The aim is to find the biaxial strain in the (001) plane at which the mean nearest-neighbour distance of MnNi (CsCl type) reaches 2.4720 Å, within 0.0003 Å. This is determined from MEAM calculations in LAMMPS 22 Jul 2025. No runs can be made at settings other than -0.5, 0, +0.5 and +1 %.

At 0 %, the first calculation gives 2.4756 Å.

This is above the target, and one run does not show which direction lowers it, so a second run is made at +1 %. It gives 2.4711 Å.

The target lies between the results at 0 % and +1 %, so the next run is at +0.5 %. It gives 2.4718 Å.

The result lies close enough to the target of 2.4720 Å, so no further run is needed.